# Finding the share of As replaced by P that gives AlInBiAs (R3m) a chosen transverse speed of sound

Our target is a transverse speed of sound of 2.088 km/s for AlInBiAs (R3m), with a tolerance of 0.007 km/s. The setting we vary is the share of As replaced by P, and each run uses PET-OMat-S+D3(BJ) in UPET 0.3.1. The workflow can run calculations only at 0, 33.3, 66.7 and 100 %.

The first run, at 33.3 %, gives 2.046 km/s.

The value is too low. With only one run we cannot tell the direction, so we try 0 % next and get 2.003 km/s.

From a straight line through the last two points, the target should lie near 66 %. The nearest setting we can use is 66.7 %, and it gives 2.088 km/s.

The run at 66.7 % gives 2.088 km/s and so meets the target of 2.088 km/s. In total we needed three runs.

The table below lists every run described above, in the order in which it was made.

| share replaced (%) | transverse speed of sound (km/s) |
|---|---|
| 33.3 | 2.046 |
| 0 | 2.003 |
| 66.7 | 2.088 |